Among 9 crystals with the bcc structure, we seek a crystal whose elastic constant C44 equals 43 GPa to within 2 GPa. Candidates are calculated one after the other with CHGNet 0.3.0, using the chgnet package. The following table lists the candidates together with their volume per atom, taken from earlier calculations.

| candidate | volume per atom (Å³) |
|---|---|
| Mn | 10.94 |
| Nb | 18.47 |
| Ta | 18.36 |
| Au | 18.18 |
| Mo | 15.91 |
| Ag | 18.01 |
| In | 28.14 |
| V | 13.45 |
| Fe | 11.54 |

The selection relies on a trend found earlier for crystals with the bcc structure: a larger volume per atom mostly accompanies a lower elastic constant C44. The first candidate is Fe, whose elastic constant C44 comes out as 78 GPa. The value lies above the target. Choosing a larger volume per atom, the next candidate is Nb at 18.47 Å³, giving 5 GPa. A straight line through the two latest results reaches the target at a volume per atom near 14.86 Å³. With 15.91 Å³, Mo is the nearest remaining candidate and gives 43 GPa. Since this crystal matches the target of 43 GPa, the search concludes with it.